Problem: which of 14 crystals of space group R3m has a density of states near the Fermi level of 0.11 states/eV per atom, within 0.02 states/eV per atom? The density of states near the Fermi level is calculated for one candidate at a time with WC in SIESTA 5.4.2. Before starting, we collect the volume per atom of each candidate from earlier calculations in a table.

```
candidate,volume per atom (Å³)
Si4Ge2SnC3,15.5
NiCu4AgSn2,14.4
Zr2TaNb2N5,11.1
Ni3Cu3Sn2,13.3
GeSn2C,22.5
RuPbO3,12.4
Mg2ZnCuO4,9.5
ZrTiSiN,13.9
Si9C,18.3
Si2GeC,15.0
ZnIn3Pt2,20.7
LuScBiSb,26.8
GaCuO2,12.0
GaBAsP,17.1
```

To guide the choice, we use a trend from earlier results for crystals of space group R3m: those with a larger volume per atom mostly have a lower density of states near the Fermi level.

For GaBAsP, the first candidate, the result is 0.05 states/eV per atom. To bring the value up, the next candidate has a smaller volume per atom: Si4Ge2SnC3 (15.5 Å³). It returns 0.12 states/eV per atom. That result matches the target of 0.11 states/eV per atom, and the search stops after two runs.